### Searching crystals that contain gallium for a given effective hole mass

Which of 13 crystals that contain gallium has an effective hole mass of 0.95 mₑ, within 0.07 mₑ? Candidates are calculated one by one with PBEsol in VASP.

For each candidate, earlier calculations have already given the minimum direct gap:

```
candidate,structure,minimum direct gap (eV)
Zr2GaTlO6,Amm2,2.3
ScAlGa2Se6,R3,0.8
Ga3CuP2S2,P-4m2,0.7
Ga2BiSe4,P4/nnc,1.9
Y2Al3GaN6,Cm,2.5
GaAgSnS4,I-4,1.4
YGa4InN6,P3m1,0.8
YSc2GaN4,Pmmm,0.5
Al2Ga2InAs5,I-4m2,0.6
GaIn3P4,P-4m2,0.7
Ga4InN5,I-4m2,1.0
ScAl2Ga5O12,R3,3.5
Mg2GaAuS4,I-42m,1.5
```

In earlier results on crystals that contain gallium, minimum direct gaps and effective hole masses mostly rise together: a larger minimum direct gap, a larger effective hole mass. That guides the choice.

YSc2GaN4 comes first, with an effective hole mass of 0.35 mₑ. Too low. A crystal with a larger minimum direct gap comes next: GaAgSnS4, at 1.4 eV. It gives 0.42 mₑ. Below target, so Ga2BiSe4 is chosen for its larger minimum direct gap of 1.9 eV. It yields 0.66 mₑ. Linear estimate from the last two results: a minimum direct gap near 2.5 eV. Of the remaining candidates, Y2Al3GaN6, at 2.5 eV, comes nearest. Result: 1.37 mₑ. A straight line through the last two results puts the target at a minimum direct gap of about 2.1 eV. Closest among those left is Zr2GaTlO6 (2.3 eV), which gives 0.98 mₑ. Done in five runs: this crystal is the one that was looked for.